A target Debye temperature among crystals of three elements

Target: a Debye temperature of 243 K, within 10 K, among 11 crystals of three elements. Each candidate is calculated in turn using LDA in Quantum ESPRESSO. Earlier calculations supply the volume per atom for the candidates, tabulated here.

```
candidate,structure,volume per atom (Å³)
RbCaCl3,cubic perovskite,28.4
Ti3RuOs2,P-3m1,14.0
YScN2,P4/mmm,12.5
BaHF,half-Heusler,18.9
Ca4Se3O,Pm-3m,22.0
Hf4C3N,Pm-3m,11.8
Al2AsP,P-4m2,21.2
TiNiSi,half-Heusler,13.6
SrCaS2,P4/mmm,23.7
CsCaCl3,cubic perovskite,28.8
Al4As3P,P-43m,21.8
```

In crystals of three elements, as earlier results show, a lower Debye temperature mostly accompanies a larger volume per atom. The search uses this as a guide. First comes Hf4C3N. Its Debye temperature is 573 K. Above target. Next is SrCaS2, whose volume per atom is larger, at 23.7 Å³. It returns 398 K. The last result is too high, so a crystal with a larger volume per atom comes next: CsCaCl3, at 28.8 Å³. It gives 249 K. Close enough to 243 K, so this crystal is the one looked for.